The aim was to identify, among 9 sheets that contain cadmium, a crystal whose ionisation energy is 5.2 eV to within 0.1 eV, with each candidate calculated in turn by PBEsol in VASP 6.6.1.

Table entries below give the mean nearest-neighbour distance of each candidate as known from earlier calculations.

```
candidate	mean nearest-neighbour distance (Å)
ZnCdI4	2.86
CdBi2Te4	3.02
ZnCdBr4	2.64
CdMoSeO6	1.81
TiCdBr5Cl	2.49
CdAsO3	1.86
ZnCdCl4	2.49
ZnCdF4	2.08
TiCdBrCl5	2.39
```

Since earlier results for sheets that contain cadmium show that a larger mean nearest-neighbour distance mostly goes with a lower ionisation energy, the candidates are chosen with this in mind. The first candidate is ZnCdF4, with a calculated ionisation energy of 8.7 eV. The value lies above the target, and the next candidate, CdBi2Te4, has a larger mean nearest-neighbour distance of 3.02 Å. It yields 5.2 eV. With this result, the search has found the crystal it was looking for, after two runs.